Selecting crystals of space group R-3m by elastic constant C33

We calculate the elastic constant C33 of 16 crystals of space group R-3m one after the other with PBEsol in the unnamed plane-wave code, until a value lies within 20 GPa of 96 GPa. The table below lists the volume per atom of every candidate, taken from earlier calculations.

```
candidate,volume per atom (Å³)
AlCu,13.3
TiNiSi4,14.4
Ti2Ni3S2,13.0
ThB2C,12.1
Mg2Ni3N,11.4
Ti2Co3Pt3,13.2
ZrTaC2,11.7
Pt3Ru2,14.4
CuAgSn,18.8
Hf2AlC,16.3
AlAu,16.6
ScAlN2,9.7
Mg8Te3Se4S,22.0
AlAg,16.2
Nb2Co3Mo,13.3
TiW4,15.6
```

Earlier results for crystals of space group R-3m show that those with a larger volume per atom mostly have a lower elastic constant C33. This guides the choice of candidates.

We start with Pt3Ru2: 497 GPa. The result exceeds the target. Moving to a larger volume per atom, we take CuAgSn (18.8 Å³), which gives 126 GPa. That is too high, so a crystal with a larger volume per atom comes next: Mg8Te3Se4S, with a volume per atom of 22.0 Å³. It gives 110 GPa. The calculation for Mg8Te3Se4S gives 110 GPa, which meets the target. In total, three runs were needed.